### Finding a target density among crystals of space group P-6m2

We search among 13 crystals of space group P-6m2 for one whose density equals 8.245 g/cm³ to within 0.400 g/cm³. Each candidate is calculated in turn, using MACE-MPA-0 in MACE.

The mean atomic mass is already known for every candidate, and the table below lists it.

| candidate | mean atomic mass (u) |
|---|---|
| TiW2N3 | 76 |
| VReB4 | 47 |
| ZrTaN2 | 75 |
| Ba3Te2Se | 124 |
| V3N | 42 |
| TiNbCo6 | 62 |
| Ca3BiAs2P | 73 |
| MoSnBr2N2 | 67 |
| CoRu2W | 111 |
| Al6NiCu | 36 |
| ScGaCu2O4 | 38 |
| CdAu2Pt2Ge | 162 |
| TaWSb2 | 152 |

The choice of candidates is guided by what earlier results show for crystals of space group P-6m2, namely that those with a higher mean atomic mass mostly have a higher density.

The search begins with CoRu2W, which yields 13.415 g/cm³. Being above the target, the result points toward a lower mean atomic mass, so we calculate TiNbCo6 (62 u) and find 8.503 g/cm³. Because this result meets the target of 8.245 g/cm³ within the tolerance, this crystal is the one the search was after.